Which of 11 crystals of space group P-43m has a band gap of 1.123 eV, within 0.100 eV? The band gap is calculated with HSE06 in VASP 6.6.1, one candidate at a time. The crystal structures were relaxed beforehand with r2SCAN.

The mean atomic mass of each candidate is already known and is listed below.

| candidate | mean atomic mass (u) |
|---|---|
| Hf4GeSn3 | 143 |
| MgBe3Te4 | 70 |
| SnC7 | 25 |
| CuBC4N4 | 18 |
| AlB3Sb4 | 68 |
| Cu3AsS4 | 49 |
| Al3GaSb4 | 80 |
| Mg3CdSe4 | 63 |
| Ga4As3P | 67 |
| LuSc3N4 | 46 |
| Sc2Hg3Sb4 | 131 |

Earlier results for crystals of space group P-43m show that a higher mean atomic mass mostly goes with a smaller band gap. This is used to guide the choice of candidates.

The first crystal calculated is SnC7, with a band gap of 2.466 eV. The value exceeds the target. Next, Mg3CdSe4 is chosen for its higher mean atomic mass (63 u), and 3.029 eV is obtained. For Mg3CdSe4, the rule of thumb fails, as the result departs from the target. Other factors besides the mean atomic mass must play a part, and the search proceeds. Since the result is too high, a higher mean atomic mass is required. The candidate Sc2Hg3Sb4 (131 u) gives 0.953 eV. The value falls short of the target. Next, MgBe3Te4 is chosen for its lower mean atomic mass (70 u), and 2.851 eV is obtained. Too high a value calls for a higher mean atomic mass, and Al3GaSb4, with 80 u, is calculated next, yielding 1.080 eV. The crystal looked for is thus identified, its result matching the target of 1.123 eV.